## Screening crystals that contain zirconium by density

Using PBE in VASP 6.6.1, the density was calculated for one candidate at a time, to find which of 16 crystals that contain zirconium reaches 4.47 g/cm³, within 0.20 g/cm³.

We already know the mean atomic mass for all candidates, as shown below.

<table>
<tr><th>candidate</th><th>mean atomic mass (u)</th></tr>
<tr><td>ZrNb2N4 (P2/m)</td><td>47.6</td></tr>
<tr><td>ZrB2 (rutile)</td><td>37.6</td></tr>
<tr><td>Zr2PdS3 (P6/mmm)</td><td>64.2</td></tr>
<tr><td>Sr2ZrO3 (P-3m1)</td><td>52.4</td></tr>
<tr><td>Zr2Cl (P4/nmm)</td><td>72.6</td></tr>
<tr><td>ZrPd3Ge2 (P-6m2)</td><td>92.6</td></tr>
<tr><td>ZrF (P4/nmm)</td><td>55.1</td></tr>
<tr><td>Zr3H2 (P6mm)</td><td>55.1</td></tr>
<tr><td>Na3ZrB (Pm-3m)</td><td>34.2</td></tr>
<tr><td>ZrAl5N6 (P4/mmm)</td><td>25.8</td></tr>
<tr><td>Zr5Hf2B (P-3m1)</td><td>103.0</td></tr>
<tr><td>ZrTi3C4 (I4/mmm)</td><td>35.4</td></tr>
<tr><td>Zr2BiN2 (P-6m2)</td><td>83.9</td></tr>
<tr><td>RbZr2Si3 (Cm)</td><td>58.7</td></tr>
<tr><td>Rb2ZrH4 (I-42m)</td><td>38.0</td></tr>
<tr><td>ZrSn2S3 (P-3m1)</td><td>70.8</td></tr>
</table>

Among crystals that contain zirconium, a higher mean atomic mass has mostly gone with a higher density in earlier results, and the search uses this. Starting with Zr3H2, the calculated density is 5.05 g/cm³. Since the value is too high, the next candidate should have a lower mean atomic mass. That is ZrNb2N4, at 47.6 u, and it yields 6.42 g/cm³. With ZrNb2N4 the value went the wrong way, contrary to the rule of thumb. Clearly the mean atomic mass does not decide everything, and the search goes on. Since the value is too high, the next candidate should have a lower mean atomic mass. That is ZrAl5N6, at 25.8 u, and it yields 4.60 g/cm³. The search is finished: this is the crystal that was sought, found after three runs.